We want the biaxial strain in the (0001) plane at which MgZn3O4 (P3m1) has a volume per atom of 12.28 Å³. A tolerance of 0.04 Å³ is allowed. The runs use PBE in VASP 6.6.1. Only -3, -1.5, 0, +1.5 and +3 % can be used as settings.

The search begins at 0 %, where the value is 12.35 Å³.

The current result is too high. We know that stretching a crystal usually gives it more volume. So we move to -1.5 %. The result there is 12.15 Å³. We stop here with no setting found. The results for -1.5 % and 0 % lie on either side of 12.28 Å³, and no setting lies between them. Both miss the tolerance. The closest result is 12.35 Å³, from 0 %. The target would be reached at about -0.5 % on a straight line.